# Ni3PtSi4 (R3): finding the biaxial strain in the (0001) plane that gives a chosen volume per atom

For Ni3PtSi4 (R3), the volume per atom depends on the biaxial strain in the (0001) plane. Runs with PBE in VASP are used to find where it equals 12.097 Å³, within 0.020 Å³. Runs are possible at -4.5, -3, -1.5 and 0 % and at no other setting.

The search starts at 0 %, where the value is 12.425 Å³.

The current value is too high. Since stretching a crystal usually gives it more volume, the setting should move accordingly. The next run uses −1.5 %. Its value is 12.288 Å³.

A straight line through the last two runs reaches the target at about −3.6 %. The nearest available setting is −3 %, and it gives 12.158 Å³.

A further step in the same direction is needed. The run at −4.5 % gives 12.092 Å³.

This meets the target of 12.097 Å³ within the tolerance. The search stops after four runs.